To find the pressure that gives Ba2TiPbO6 (P4/mmm) a density of 7.80 g/cm³ (within 0.06 g/cm³), I ran VASP 6.6.1 with PBEsol at several settings. Keep in mind that the settings are limited to 0, 4, 8 and 16 GPa.

At 16 GPa, the result was 8.01 g/cm³. We are too high at this point. It is known that pressure raises the density. That points to 4 GPa, which gives 7.51 g/cm³. From the last two runs, a linear estimate gives roughly 11.0 GPa. So I ran 8 GPa, the nearest setting. That gave 7.69 g/cm³. 8 GPa and 16 GPa are neighbours among the settings. The target of 7.80 g/cm³ lies between their results, but neither is within the tolerance. The closest is 8 GPa, with 7.69 g/cm³. A straight line between the two reaches the target at about 10.7 GPa.